# Finding the share of Zn replaced by Mg that gives Zn5CdTe6 (Cm) its wanted band gap

For Zn5CdTe6 (Cm), we search for the share of Zn replaced by Mg that yields a band gap of 1.207 eV within 0.090 eV, running WC calculations in GPAW. Before these calculations, the crystal structures had been relaxed with r2SCAN. Runs are available at 0, 20, 60, 80 and 100 % and at no other settings.

Starting at 80 %, we find 1.630 eV. We need a second point to find the direction, as the result is too high. At 60 %, the calculation yields 1.428 eV.

A linear estimate places the target at about 38 %. Taking the nearest available setting, 20 %, we obtain 1.003 eV. Between the adjacent settings 20 % and 60 %, the result passes through 1.207 eV, but neither setting comes within the tolerance. Of the two, 20 % lies closer, giving 1.003 eV. Interpolating linearly, the target corresponds to roughly 39 %.